We look for the biaxial strain in the (11-20) plane that brings the minimum direct gap of GeTe (R3m) to 0.56 eV, within 0.01 eV, using PBE+SOC calculations in FLEUR. We take the structures as relaxed with PBEsol and do not relax them again. Only the settings -0.8, 0, +0.8 and +1.6 % are available for calculation.

A first calculation at +0.8 % yields 0.53 eV. The value falls short, but a single point gives no direction. A second run at 0 % yields 0.49 eV. A linear estimate from the last two results points to about +1.40 %. We run the closest setting, +1.6 %, and get 0.56 eV. That meets the target of 0.56 eV within the tolerance, so no further runs are needed.